Pressure needed for a given volume per atom in ScAl3N4 (P3m1)

We look for the pressure that brings the volume per atom of ScAl3N4 (P3m1) to 11.125 Å³, within 0.040 Å³, using PET-OMAD-S calculations in UPET. The accessible settings are limited to 0, 4, 8 and 16 GPa.

The search starts at 0 GPa, which gives 11.354 Å³. So far the value is too high, and pressure lowers the volume per atom. Hence the next run uses 8 GPa. Result: 10.889 Å³. A straight line through the last two runs reaches the target at about 3.9 GPa. The nearest available setting is 4 GPa, which gives 11.111 Å³. This matches the target of 11.125 Å³ within the tolerance, so the search ends after three runs.